**Screening crystals of space group P3m1 by density of states near the Fermi level**

Using AM05 in VASP 6.6.1, we work through 9 crystals of space group P3m1, one at a time, in search of a density of states near the Fermi level of 0.35 states/eV per atom within 0.01 states/eV per atom. Previous calculations already determine the volume per atom for every candidate, which the table summarises.

```json
[
  {"candidate": "NbAlPC", "volume per atom (Å³)": 15.796},
  {"candidate": "Si2Ge2PbC", "volume per atom (Å³)": 18.273},
  {"candidate": "InAuSe2", "volume per atom (Å³)": 28.024},
  {"candidate": "Ge3C", "volume per atom (Å³)": 17.253},
  {"candidate": "AlNiCu", "volume per atom (Å³)": 12.041},
  {"candidate": "InAuS2", "volume per atom (Å³)": 25.255},
  {"candidate": "AlCuIr", "volume per atom (Å³)": 13.367},
  {"candidate": "Ge6SnPb", "volume per atom (Å³)": 26.734},
  {"candidate": "InAuTe2", "volume per atom (Å³)": 33.195}
]
```

Earlier results establish a rule that holds for crystals of space group P3m1: as the volume per atom rises, the density of states near the Fermi level mostly falls. This rule steers the search.

For the first candidate, Si2Ge2PbC, the calculation yields 0.28 states/eV per atom. This is too low, so we turn to a crystal with a smaller volume per atom: NbAlPC, with 15.796 Å³, which gives 0.35 states/eV per atom. With this value within the tolerance, the search has found its crystal after two runs.